**Finding a given ionisation energy among films with (110) faces**

The target is an ionisation energy of 5.44 eV, within 0.20 eV, among 9 films with (110) faces. Each candidate's ionisation energy is calculated in turn with PBE in VASP. Structure relaxation was done earlier, with PBEsol. The band gap for each candidate, from earlier calculations:

| candidate | crystal structure | film | band gap (eV) |
|---|---|---|---|
| ScIn2N3(110) | – | 11 Å, Sc at the surface | 0.63 |
| Si3Ge2(110) | C2/m | 7.7 Å, H-capped | 1.50 |
| CaCl2(110) | fluorite | 9.4 Å | 4.63 |
| ScAlN2(110) | P4/mmm | 17.2 Å | 1.05 |
| SiO2(110) | C222_1 | 8.7 Å | 5.18 |
| TaBiO4(110) | I4_1/amd | 5.3 Å | 3.22 |
| SrZnTe2(110) | – | 9 Å, Zn at the surface | 0.20 |
| BAs(110) | zinc blende | 6.7 Å | 0.41 |
| MgZnO2(110) | – | 8 Å, Zn at the surface | 1.29 |

Earlier results for films with (110) faces show that those with a larger band gap mostly have a higher ionisation energy. I used this to choose the candidates.

1. MgZnO2(110) comes first. The calculation gives 4.47 eV.
2. That is too low, so the next candidate has a larger band gap: TaBiO4(110), at 3.22 eV. It gives 7.43 eV.
3. The linear estimate from the last two results is a band gap of about 1.92 eV. The closest remaining candidate is Si3Ge2(110), at 1.50 eV, giving 4.82 eV.

After three runs, I have stopped the search with nothing found. The results and the search rule put the band gap of the wanted crystal between 1.50 eV and 3.22 eV, with 5.44 eV as the aim, but no candidate left untried lies in that interval. The closest was Si3Ge2(110), with 4.82 eV.